The question here is which share of Ti replaced by V sets the volume per atom of TiN (rock salt) to 9.01 Å³, within 0.05 Å³, and we answer it with SCAN calculations in VASP. Only the settings 0, 25, 50, 75 and 100 % are open to calculation.

At 100 %, the first run yields 8.56 Å³. A first result below the target at the outermost setting leaves only one direction open. The search therefore turns to 50 % and finds 9.03 Å³. The value falls within the tolerance, and the search concludes here.